## CdTe (zinc blende): setting the lattice parameter a by share of Te replaced by Se

For CdTe (zinc blende), the question is which share of Te replaced by Se gives a lattice parameter a of 6.4202 Å, to within 0.0200 Å. It is answered with LDA calculations in VASP. No settings other than 0, 25, 50, 75 and 100 % are available for calculation.

At 50 %, the first result is 6.2241 Å. The value is too low. With only one run the direction is unknown, so a second run follows at 25 %, giving 6.3238 Å. Drawing a straight line through the last two results gives about 1 %, so the next run is at 0 %, the nearest setting. It gives 6.4225 Å. That meets the target of 6.4202 Å within the tolerance, and the search stops after three runs.

For reference, the runs are tabulated here in the sequence in which they were made.

| share replaced (%) | a (Å) |
|---|---|
| 50 | 6.2241 |
| 25 | 6.3238 |
| 0 | 6.4225 |